# Selection of a crystal of prescribed effective electron mass from single layers

Which of 9 single layers has an effective electron mass of 0.62 mₑ (tolerance 0.02 mₑ)? Candidates are evaluated sequentially with PBEsol in GPAW. Geometries were taken from a preceding r2SCAN relaxation.

For each candidate, the minimum direct gap is available from earlier calculations and is given in the table below.

| candidate | minimum direct gap (eV) |
|---|---|
| ZnSn3O4 | 2.721 |
| BiSbS3 | 1.268 |
| In3Se2S | 1.608 |
| BiSbSe3 | 1.069 |
| ScBiSb2Se6 | 1.369 |
| MgSn3O4 | 2.743 |
| ScBiSb2S6 | 1.544 |
| BiSbTe3 | 1.058 |
| CdSn3O4 | 1.453 |

The selection is guided by earlier results for single layers: in these, minimum direct gap and effective electron mass mostly increase together. For In3Se2S, the first candidate, the calculated effective electron mass is 0.20 mₑ. The value falls short of the target. ZnSn3O4, whose minimum direct gap is larger at 2.721 eV, is calculated next. It gives 0.62 mₑ. This is the crystal that was sought, and the search ends.